For VPbSO2 (P4/mmm), the aim is a maximum atomic spin moment of 1.034 μB, within 0.008 μB. The pressure is varied, and each setting is calculated with BLYP in SIESTA. The geometries used here come from an earlier relaxation with PBE. The accessible settings are limited to 0, 3, 6 and 9 GPa.

The initial run is made at 6 GPa and gives 1.016 μB.

This value is too low. One run does not show which way to move, so a second run is made at 3 GPa. It gives 1.056 μB. No available setting meets the target of 1.034 μB. The results for 3 GPa and 6 GPa lie on either side of it. 6 GPa comes closest, at 1.016 μB. Linear interpolation places the target near 4.7 GPa.